# Mean nearest-neighbour distance of KHf2BiO6 (Pmm2) as a function of strain along [010] under uniaxial stress

At what strain along [010] under uniaxial stress does the mean nearest-neighbour distance of KHf2BiO6 (Pmm2) reach 2.123 Å, within 0.001 Å? Calculations with r2SCAN in VASP are used to answer this. Calculations are available only at -3, -1.5, 0, +1.5 and +3 %.

A first calculation at 0 % gives 2.139 Å.

Given that stretching a crystal usually moves its atoms apart and that the present value is too high, the next run uses -3 %. Its result is 2.123 Å.

With this result inside the tolerance, the search is complete after two runs.